**Screening crystals of space group P2_1/c by band gap**

The task is to find, among 8 crystals of space group P2_1/c, a crystal whose band gap is 1.420 eV to within 0.100 eV. I run GLLB-SC calculations in GPAW 26.7.0 for one candidate after another. For the structures themselves I relied on a prior relaxation with r2SCAN+D3(BJ).

As a guide, here is the known mean atomic mass of each candidate.

```
candidate  mean atomic mass (u)
SnBr4                      87.7
SbTeI                     125.4
InTeI                     123.1
Te3Cl2                     90.7
Se3Cl2                     61.6
H4C5                        7.1
AuTeI                     150.5
C5F4                       15.1
```

Earlier results on crystals of space group P2_1/c link a higher mean atomic mass to a smaller band gap in most cases, and I rely on that when picking candidates.

My first calculation is for InTeI, and it gives 1.883 eV.

Too high, so the next candidate should have a higher mean atomic mass. I pick AuTeI, with 150.5 u, which gives 1.452 eV.

After two runs, AuTeI gives 1.452 eV and so meets the target.